The lattice parameter b of HfNb5N6 (C2/m) as a function of share of Nb replaced by Ta

The question here is which share of Nb replaced by Ta gives HfNb5N6 (C2/m) a lattice parameter b of 3.1012 Å, within 0.0009 Å, and we settled it with SevenNet-0 calculations in SevenNet. Calculations are available only at 0, 40, 60, 80 and 100 %, so the answer is limited to these settings.

Starting at 100 %, we obtain 3.0861 Å.

With the first run at an extreme setting giving too low a value, there was only one way to go, and 60 % was run next, giving 3.0986 Å.

That step went the right way but not far enough, so we moved further to 40 %, which gives 3.1011 Å.

This lies within the tolerance around the target of 3.1012 Å, so the search ends after three runs.